Solution: choosing among crystals that contain lanthanum by band gap

Out of 9 crystals that contain lanthanum, we want the one with a band gap of 1.95 eV, within 0.10 eV. Calculations use r2SCAN+rVV10 in VASP 6.6.1 and treat one candidate at a time. Before the calculations, all structures were relaxed with a different method, LDA. As a guide we use the mean atomic mass, known for all candidates and listed below.

<table>
<tr><th>candidate</th><th>structure</th><th>mean atomic mass (u)</th></tr>
<tr><td>LaLuAl2O6</td><td>I-42m</td><td>46</td></tr>
<tr><td>La2Hf3Ag2O10</td><td>I4/mmm</td><td>70</td></tr>
<tr><td>La2TiRuO6</td><td>P4/mmm</td><td>52</td></tr>
<tr><td>La2YScO6</td><td>P4/mmm</td><td>51</td></tr>
<tr><td>La2Ti3Ag2O10</td><td>I4/mmm</td><td>47</td></tr>
<tr><td>La2GaCdAg4</td><td>R-3m</td><td>111</td></tr>
<tr><td>La2GaAg4Pb</td><td>R-3m</td><td>123</td></tr>
<tr><td>La2ScAlO6</td><td>P4/mmm</td><td>45</td></tr>
<tr><td>La2Zr3Ag2O10</td><td>I4/mmm</td><td>55</td></tr>
</table>

Previous results for crystals that contain lanthanum indicate that the band gap is mostly smaller when the mean atomic mass is higher. That helps us choose among the candidates. Our first candidate, La2GaAg4Pb, gives 0.00 eV. The result is below target, so La2Hf3Ag2O10, with a lower mean atomic mass of 70 u, is next. It gives 1.90 eV. The search ends here, since this is the crystal we wanted.